Adjusting the biaxial strain in the (001) plane until Cd4SeS3 (Cm) has the wanted volume per atom

The question is at which biaxial strain in the (001) plane the volume per atom of Cd4SeS3 (Cm) reaches 26.614 Å³, within 0.060 Å³. I answer it with PBE calculations in VASP. Keep in mind that the setup allows -4.5, -3, -1.5 and 0 % and nothing else.

The first result, at 0 %, is 27.005 Å³.

So far the value comes out too high. I choose -1.5 % next because stretching a crystal usually gives it more volume, and it gives 26.644 Å³.

It falls within the tolerance, which ends the search after two runs.